### Matching a required minimum direct gap within sheets that contain zirconium

Which of 10 sheets that contain zirconium has a minimum direct gap of 0.59 eV, within 0.07 eV? The minimum direct gap is calculated with r2SCAN in VASP, one candidate at a time.

For each candidate, the mean nearest-neighbour distance from earlier calculations is given in the table below.

```
candidate	mean nearest-neighbour distance (Å)
ZrTiP2Cl2	2.49
ZrTiSe2S2	2.52
ZrNCl	2.34
Zr2PtSe6	2.59
ZrI2	2.94
ZrHfSn2S8	2.54
ZrSe2	2.70
ZrHfP2Cl2	2.56
ZrHfO4	2.09
Zr2HfSe6	2.68
```

For sheets that contain zirconium, a smaller minimum direct gap has mostly been found together with a larger mean nearest-neighbour distance in earlier results, and candidates are chosen on this basis. The first crystal calculated is ZrHfSn2S8, with a minimum direct gap of 1.90 eV. Since the result is too high, a larger mean nearest-neighbour distance is required. The candidate ZrSe2 (2.70 Å) gives 1.46 eV. As the value lies above the target, ZrI2 is selected, having a larger mean nearest-neighbour distance of 2.94 Å. It gives 0.63 eV. The crystal looked for is thus identified, its result matching the target of 0.59 eV.